Task: among 11 crystals with the half-Heusler structure that contain gold, identify one whose maximum zone-centre phonon frequency without LO shift is 245.28 cm⁻¹ to within 3.00 cm⁻¹. The maximum zone-centre phonon frequency without LO shift is obtained with MACE-MPA-0 calculations in MACE 0.3.16, one crystal at a time. The candidates are listed below with their mean atomic mass, which is known beforehand.

| candidate | mean atomic mass (u) |
|---|---|
| ScAlAu | 90 |
| ZnGaAu | 111 |
| YAlAu | 104 |
| MgAlAu | 83 |
| AlGaAu | 98 |
| LuAuSn | 164 |
| ZnAlAu | 96 |
| AuSiAs | 100 |
| LuAlAu | 133 |
| MnAuSb | 125 |
| ErAlAu | 130 |

Earlier results suggest that, for crystals with the half-Heusler structure that contain gold, a higher mean atomic mass usually comes with a lower maximum zone-centre phonon frequency without LO shift, so we choose accordingly.

The first candidate is ErAlAu. Its maximum zone-centre phonon frequency without LO shift comes out at 197.97 cm⁻¹. Too low, so AuSiAs is tried next, with its lower mean atomic mass of 100 u. Result: 153.59 cm⁻¹. For AuSiAs the value moved the wrong way, so the mean atomic mass is clearly not the only factor. The search carries on. Since the value falls short of the target, we choose a lower mean atomic mass: MgAlAu (83 u), which gives 244.67 cm⁻¹. We have found the crystal matching 245.28 cm⁻¹, after three runs.